**ScInSe3 (I-4m2): biaxial strain in the (001) plane required for a specified mean nearest-neighbour distance**

This search looks for the biaxial strain in the (001) plane that brings the mean nearest-neighbour distance of ScInSe3 (I-4m2) to 2.616 Å, to within 0.002 Å, using PBEsol calculations in VASP 6.6.1. The workflow accepts -3, -1.5, 0, +1.5 and +3 % as settings and no others.

The initial run is made at -3 % and gives 2.582 Å. -1.5 % is chosen next because the value is too low and stretching a crystal usually moves its atoms apart. The calculation returns 2.596 Å.

From the last two runs, a linear estimate places the target at about +0.6 %. At 0 %, the nearest setting available, the result is 2.606 Å. The last two runs define a straight line that meets the target at about +1.5 %. The nearest possible setting, +1.5 %, yields 2.616 Å. This is within the tolerance of the target, and the search ends after four runs.